Tuning the c-axis lattice thermal conductivity at 300 K of ZnO (wurtzite) by biaxial strain in the (0001) plane

At which biaxial strain in the (0001) plane does the c-axis lattice thermal conductivity at 300 K of ZnO (wurtzite) reach 44.29 W/(m K), within 0.40 W/(m K)? Calculations with PBEsol in Quantum ESPRESSO answer this. We can run at 0, +0.75, +1.5 and +2.25 %. No other settings are possible.

At 0 %, the first run yields 52.07 W/(m K). The first run sat at the edge of the available settings. Its value came out too high. All remaining candidates lie on one side, and +1.5 % is next. It yields 47.34 W/(m K). By a linear estimate, the target lies at about +2.47 %. The next run is at +2.25 %, the nearest available setting. It yields 44.51 W/(m K). This is within the tolerance of the target, 44.29 W/(m K). The search ends here, after three runs.

Here are the runs described above, listed in the order made.

| strain (%) | c-axis lattice thermal conductivity at 300 K (W/(m K)) |
|---|---|
| 0 | 52.07 |
| 1.5 | 47.34 |
| 2.25 | 44.51 |